Which shear strain between [001] and [100] yields a mean nearest-neighbour distance of 2.461 Å (within 0.002 Å) for SiGe7 (Amm2)? We answer with GFN1-xTB calculations in tblite 0.8.0. Only 0, +2.25, +4.5 and +6.75 % are available as settings for the runs.

A first run at 0 % returns 2.492 Å. We start at the end of the available settings, and the value comes out too high. The remaining settings all lie on one side, so we take +4.5 % next and find 2.473 Å.

The linear estimate from the last two runs points to about +7.3 %. We run at +6.75 %, the closest available setting, and obtain 2.461 Å. With this run the target 2.461 Å is met within the tolerance. The search is complete after three runs.